This section describes a search among 12 crystals that contain titanium for a mean nearest-neighbour distance of 1.89 Å, with a tolerance of 0.03 Å. Calculations are performed with r2SCAN+SOC in the unnamed plane-wave code, one candidate at a time.

For all candidates, the mean atomic mass is available in advance, as listed below.

| candidate | structure | mean atomic mass (u) |
|---|---|---|
| TiP | P6_3/mmc | 39.4 |
| TiNbC | P3m1 | 50.9 |
| TiAl2Ru3 | P4/mmm | 67.5 |
| ZrTi3N4 | I4/mmm | 36.4 |
| Ti2CuMo | P4/mmm | 63.8 |
| PbTiO3 | P4mm | 60.6 |
| Ti3SiC4 | P-43m | 27.5 |
| TiNbSi2Ge2 | F222 | 57.0 |
| Zr4Ti4Ag3Au | I4mm | 89.7 |
| TiPdGe | half-Heusler | 75.6 |
| TiZnAg2 | Heusler | 82.2 |
| MgTiO3 | R-3 | 24.0 |

Among crystals that contain titanium, earlier results show that the mean nearest-neighbour distance is mostly larger where the mean atomic mass is higher. The candidates are chosen with this in mind.

As the first candidate, TiNbSi2Ge2 is calculated, and its mean nearest-neighbour distance comes out as 2.58 Å. This result is above the target, so a crystal with a lower mean atomic mass is taken next: MgTiO3, whose mean atomic mass is 24.0 u. It gives 1.90 Å. The search ends here, since this crystal reaches the target of 1.89 Å within the tolerance after two runs.